The share of Ge replaced by Si is to be found at which BaGe2 (I4_1/amd) has a formation energy of -0.40 eV/atom, within 0.01 eV/atom. Calculations are done with PBEsol in GPAW. Only the settings 0, 25, 50, 75 and 100 % can be used for runs.

At 25 %, the first result is -0.51 eV/atom.
The value is too low, and the direction to go is not yet clear. A second run at 50 % gives -0.46 eV/atom.
A linear estimate from the last two runs puts the target near 80 %. The closest setting available is 75 %, which gives -0.43 eV/atom.
A straight line through the two latest results meets the target at about 100 %. The setting 100 % is taken as nearest and gives -0.40 eV/atom.
This is within the tolerance of the target, and the search ends.